### Search among films with (110) faces for a target surface energy

Which of 11 films with (110) faces has a surface energy of 0.352 J/m², within 0.050 J/m²? The surface energy is calculated with HSE06 in the unnamed plane-wave code, one candidate at a time. Earlier calculations provide the mean nearest-neighbour distance listed below for each candidate.

```
candidate      crystal structure    film  mean nearest-neighbour distance (Å)
MgHgTe2(110)               I-42d  13.7 Å                               2.7726
Ca2Ge3O8(110)               C2/m   5.1 Å                               1.8335
Ba3ZnN2O(110)             P4/mmm   5.7 Å                               2.2323
MgSiO3(110)                 Cmcm  10.3 Å                               1.7955
AuSbTe(110)                 C2/c  12.6 Å                               2.6959
La2SeNF(110)                C2/m  15.1 Å                               2.4521
ZnMoO4(110)                 P2/c   7.2 Å                               1.7932
MgZnTe2(110)               I-42d   6.7 Å                               2.6411
CdSn4Se5(110)               I4/m  13.2 Å                               2.7230
AlWO4(110)                  C2/m   4.8 Å                               1.8234
Ti3Pb2O8(110)               C2/m   5.3 Å                               1.9067
```

Earlier results for films with (110) faces show that a larger mean nearest-neighbour distance mostly goes with a lower surface energy. This guides the choice of candidates.

The search starts with MgHgTe2(110), which gives 0.230 J/m². The result lies below the target, so MgZnTe2(110) is tried next, as its mean nearest-neighbour distance is smaller (2.6411 Å). It gives 0.327 J/m². That is close enough to the target, and this crystal is the one looked for.